This example searches among 10 films that contain gallium. The goal is an ionisation energy of 4.7 eV, within 0.1 eV. Each run calculates one candidate with LDA in SIESTA. The crystal structures were relaxed beforehand with PBEsol. From earlier calculations, each candidate has a known band gap. The table gives them.

\begin{tabular}{lrrr}
\hline
candidate & crystal structure & film & band gap (eV) \\
\hline
GaInSbN(11-20) & P3m1 & 7.8 Å & 0.199 \\
LiGaS2(100) & Pmn2\_1 & 13.3 Å & 2.192 \\
Ga2O3(100) & C2/m & 11.9 Å & 2.107 \\
Ga4InAs5(100) & I-4 & 18.2 Å & 0.820 \\
GaAlN2(110) & P4/mmm & 14.5 Å & 0.577 \\
AlGa2As3(010) & Imm2 & 18.1 Å & 0.857 \\
Ga2InP3(100) & I-4m2 & 3.9 Å & 1.572 \\
Al2GaAs2P(11-20) & P3m1 & 4.0 Å & 1.884 \\
AlGaIn2Sb4(11-20) & P3m1 & 4.5 Å & 1.406 \\
LiGaGe(11-20) & P6\_3mc & 4.2 Å & 0.209 \\
\hline
\end{tabular}

Among films that contain gallium, a larger band gap mostly goes with a higher ionisation energy. This is known from earlier results, and it guides our choice.

We start with Ga2O3(100). The result is 7.4 eV. We are too high. A crystal with a smaller band gap should help. GaInSbN(11-20) has 0.199 eV and gives 4.6 eV. This matches the target of 4.7 eV, so this crystal is the answer.